## Which of the crystals of three elements has the wanted longitudinal speed of sound

We look for a crystal among 9 crystals of three elements whose longitudinal speed of sound is 6.34 km/s, to within 0.09 km/s. Candidates are calculated one by one with PET-OMat-S in UPET 0.3.1.

We already have the mean nearest-neighbour distance of every candidate from earlier calculations. These values are:

| candidate | mean nearest-neighbour distance (Å) |
|---|---|
| Si8Ge3Sn (P1) | 2.3950 |
| ZrPtGe2 (Pmc2_1) | 2.6247 |
| Ta5MoC6 (C2/m) | 2.2081 |
| TiMoC (I4_1md) | 2.0574 |
| SrAlGa3 (I-4m2) | 2.7718 |
| Ti2NiRu (P4/mmm) | 2.6295 |
| Mn3Ru3Ge2 (Amm2) | 2.6011 |
| TiAlC2 (R-3m) | 2.1536 |
| Co2Ni9Pt (P-3m1) | 2.4796 |

We rely on a trend seen in earlier results for crystals of three elements. Those with a larger mean nearest-neighbour distance mostly have a lower longitudinal speed of sound.

The search begins with Ti2NiRu, and the result is 5.82 km/s. The value lies below the target. The next candidate, Mn3Ru3Ge2, has a smaller mean nearest-neighbour distance of 2.6011 Å and yields 4.89 km/s. With Mn3Ru3Ge2 the value moved the wrong way, despite its mean nearest-neighbour distance. Other factors matter too, and the search goes on. Since the value falls short of the target, Co2Ni9Pt was taken next because of its smaller mean nearest-neighbour distance of 2.4796 Å. The result is 5.58 km/s. From a linear estimate based on the last two results, the target should lie at a mean nearest-neighbour distance of roughly 2.3458 Å. We take Si8Ge3Sn, whose mean nearest-neighbour distance of 2.3950 Å is nearest, and get 6.35 km/s. This crystal is the one the search was for. It took four runs to find it.